At which pressure does NiAs (NiAs type) attain a density of 8.109 g/cm³ (tolerance 0.020 g/cm³)? This is addressed with PET-OMAD-S calculations performed in UPET. Calculations are available only at the following settings: 0, 2, 4 and 8 GPa.

The first run, at 0 GPa, gives 7.940 g/cm³. It is known that pressure raises the density. As the value so far is too low, the search moves to 2 GPa, which gives 8.049 g/cm³. The linear estimate is 3.1 GPa. The nearest setting, 4 GPa, is calculated next and gives 8.153 g/cm³. The search terminates with no qualifying setting. Between the neighbouring settings 2 GPa and 4 GPa the result crosses the target of 8.109 g/cm³, but both values miss it by more than the tolerance. 4 GPa comes closest with 8.153 g/cm³, and linear interpolation locates the target at roughly 3.2 GPa.

The table below lists every run in the sequence in which it was carried out.

| pressure (GPa) | density (g/cm³) |
|---|---|
| 0 | 7.940 |
| 2 | 8.049 |
| 4 | 8.153 |